Here is a search problem. For GaInSb2 (R3m), at which biaxial strain in the (0001) plane does the volume per atom come to 33.671 Å³ within 0.070 Å³? The runs use PET-OMat-S in UPET 0.3.1. Keep in mind that results can be obtained for -1.5, -0.75, 0, +0.75 and +1.5 % only, so those are the settings we can check.

We start at +1.5 %. The result is 34.062 Å³. With the result too high, we use a piece of physics: stretching a crystal usually gives it more volume. That puts the next setting at 0 %, and the calculation gives 33.314 Å³. A straight line through the last two runs reaches the target at about +0.72 %. The nearest available setting is +0.75 %, and it gives 33.681 Å³. We are within the tolerance now, and the search stops.